**Finding the share of Co replaced by Fe that gives MnCo4Ni3 (P-4m2) the wanted distance to the site's neighbours**

This part looks for the share of Co replaced by Fe that gives MnCo4Ni3 (P-4m2) a distance to the site's neighbours of 2.4416 Å, within 0.0008 Å. All runs use PBEsol in VASP 6.6.1. The settings we can compute are limited to 0, 6.25, 12.5 and 25 %.

The first run, at 12.5 %, gives 2.4527 Å.

The result is too high, and with just one run the direction is unclear. We therefore try 0 %, which gives 2.4418 Å.

With that, the result is within the tolerance and the search is done.